We look for the pressure at which the change in volume per atom of AlGa3P4 (Amm2) equals -2.618 %, allowing a tolerance of 0.300 %. The answer comes from calculations with PBEsol in VASP 6.6.1. For this question, results exist at 1.5, 3, 4.5 and 6 GPa only.

At 3 GPa, the starting point, the result is -3.217 %. This is too low, and with only one run it is not yet clear which way to go. A second run is therefore made at 4.5 GPa, giving -4.639 %. The value moved away from the target, so the next calculation goes the other way, to 1.5 GPa. The result is -1.675 %. For this case no setting is good enough. The target of -2.618 % lies between the results for 1.5 GPa and 3 GPa, neighbours in the list of settings, and both miss it by more than the tolerance. 3 GPa comes closest, at -3.217 %, and a straight line through the two results meets the target at about 2.4 GPa.

All runs discussed so far are collected in the following table, in the order they were made.

\begin{tabular}{lr}
\hline
pressure (GPa) & change in volume (\%) \\
\hline
3 & -3.217 \\
4.5 & -4.639 \\
1.5 & -1.675 \\
\hline
\end{tabular}